This section searches 9 crystals that contain hafnium for one whose Fermi velocity equals 2.8 ×10⁵ m/s, allowing a deviation of 0.1 ×10⁵ m/s. Each candidate is calculated separately in SIESTA with LDA. The crystal structures used in these calculations had previously been relaxed with PBE. Values of the mean atomic mass, available beforehand for every candidate, are collected in the table below.

| candidate | mean atomic mass (u) |
|---|---|
| ZrHfC2 (R-3m) | 73 |
| YHf2Ta (Pmm2) | 157 |
| Hf2SiC (Pmm2) | 99 |
| HfNbC2 (R-3m) | 74 |
| HfTi3 (P4/mmm) | 81 |
| HfCoSi (half-Heusler) | 89 |
| ZrHfN2 (P4/mmm) | 74 |
| HfNb (R-3m) | 136 |
| HfTiGe2 (Amm2) | 93 |

For crystals that contain hafnium, previous results suggest that the mean atomic mass and the Fermi velocity tend to move in opposite directions: those with a higher mean atomic mass mostly have a lower Fermi velocity. This serves as a guide in the present search.

1. Starting with YHf2Ta, the calculated Fermi velocity is 2.6 ×10⁵ m/s.
2. Since the result falls short of the target, the next candidate is chosen with a lower mean atomic mass. This is Hf2SiC, with a mean atomic mass of 99 u, and its calculation yields 2.8 ×10⁵ m/s.

With this result, the crystal sought has been found, the target of 2.8 ×10⁵ m/s having been met after two runs.